# Matching a required effective electron mass within a set of crystals that contain indium

Among 10 crystals that contain indium, a crystal with an effective electron mass of 0.47 mₑ (tolerance 0.02 mₑ) was sought. Each candidate was calculated in turn with LDA in ABINIT. The table below records the minimum direct gap of each candidate, as obtained in earlier calculations.

\begin{tabular}{lrr}
\hline
candidate & structure & minimum direct gap (eV) \\
\hline
GaIn2P3 & Imm2 & 0.82 \\
ScAlIn2N4 & R-3m & 2.03 \\
InAlSb2 & P3m1 & 0.47 \\
InBN2 & I-42d & 2.08 \\
YScInN3 & P3m1 & 1.96 \\
GaIn2P3 & Cm & 0.70 \\
ScInN2 & I-42d & 2.47 \\
AlInP2 & P3m1 & 1.58 \\
GaInN2 & I-42d & 0.63 \\
Al2GaInO6 & Cm & 2.72 \\
\hline
\end{tabular}

For crystals that contain indium, earlier results indicated that the effective electron mass was mostly larger where the minimum direct gap was larger. The search made use of this.

InBN2 was calculated first. Its effective electron mass came out at 0.37 mₑ. With the result too low, the search moved to a larger minimum direct gap: ScInN2 (2.47 eV), which gave 0.47 mₑ. The requirement was met, and no further crystals were examined.